This search looks for the share of Ge replaced by Si at which the lattice parameter c of Ge3SnO8 (P2) equals 4.91 Å, to within 0.01 Å. All runs are done with PBEsol in VASP. A run can be set up at 0, 33.3, 66.7 and 100 %, but not at any other setting.

The first setting is 66.7 %, and it gives 4.78 Å.

Too low so far. To learn the direction, a second run is made at 100 %, giving 4.70 Å.

A linear estimate from the last two runs points to about 13 %. The closest setting on offer is 0 %. It gives 4.91 Å.

With 4.91 Å at 0 %, the target of 4.91 Å is met. In total, three runs were made.